### Reaching a target in-plane stress in HfTiTaN3 (P-3m1) by adjusting the biaxial strain in the (0001) plane

This section asks what biaxial strain in the (0001) plane brings the in-plane stress of HfTiTaN3 (P-3m1) to −2.954 GPa. A tolerance of 0.300 GPa applies, and the calculations use CHGNet 0.3.0 in the chgnet package. No settings other than -1.5, -0.75, +0.75 and +1.5 % can be run.

Starting at +1.5 %, the calculation returns 2.720 GPa. So far the value is too high. The relevant fact is that more stretching needs more tensile stress. Accordingly, −0.75 % is tried next. Its result is −1.515 GPa.

A linear estimate based on the two most recent runs gives about −1.51 %. The nearest setting available is −1.5 %, and the result there is −2.895 GPa. This lies within the tolerance of the target, and the search ends.